This record asks which of 11 point defects in crystals that contain tantalum has a defect formation energy of 2.06 eV, to within 0.20 eV. The defect formation energy is calculated for one candidate at a time with PBE in VASP 6.6.1. Earlier calculations give the following values of maximum shift of a host atom for the candidates:

| candidate | crystal structure | defect | max. shift of a host atom (Å) |
|---|---|---|---|
| TaCu3Se4 | P-43m | Se vacancy, cell of 31 atoms | 0.28 |
| TiTaSi2 | R-3m | Ta-on-Ti antisite, cell of 28 atoms | 0.03 |
| Ta3NbSi4C8 | P3m1 | C vacancy (site 1 of 8), cell of 47 atoms | 0.22 |
| Ba2ScTaO6 | P4/mmm | H interstitial, cell of 31 atoms | 0.09 |
| Na2TaNbO6 | R-3 | Nb vacancy, cell of 39 atoms | 0.41 |
| TaWCN | Pmm2 | Ta vacancy, cell of 31 atoms | 0.15 |
| TiTaNb2C4 | P2/m | Nb-on-Ta antisite, cell of 32 atoms | 0.01 |
| Ta3Al5 | P4/mmm | Ta vacancy (site 3 of 3), cell of 31 atoms | 0.06 |
| HfTiTa2Si8 | Pm | Ta-on-Si antisite (site 3 of 8), cell of 24 atoms | 0.24 |
| K2TaNbO6 | Fm-3m | K vacancy, cell of 29 atoms | 0.05 |
| TaNbN2 | Pmm2 | Ta vacancy, cell of 31 atoms | 0.15 |

For point defects in crystals that contain tantalum, earlier results link a larger maximum shift of a host atom to a higher defect formation energy in most cases, so candidates were chosen with this in mind.

The search begins with the K vacancy in K2TaNbO6, whose defect formation energy comes out at 4.14 eV. As the result exceeds the target, the next candidate has a smaller maximum shift of a host atom. The Nb-on-Ta antisite in TiTaNb2C4 (0.01 Å) yields 0.12 eV. Draw a straight line through the last two results. It reaches the target near a maximum shift of a host atom of 0.03 Å. The closest remaining candidate is the Ta-on-Ti antisite in TiTaSi2 (0.03 Å), and it gives 0.86 eV. The search ended without a match. On the results gathered and the rule that guided the search, the wanted crystal should have a maximum shift of a host atom between 0.03 Å and 0.05 Å, but none of the untried candidates falls in that range. The closest result was that of the Ta-on-Ti antisite in TiTaSi2, at 0.86 eV.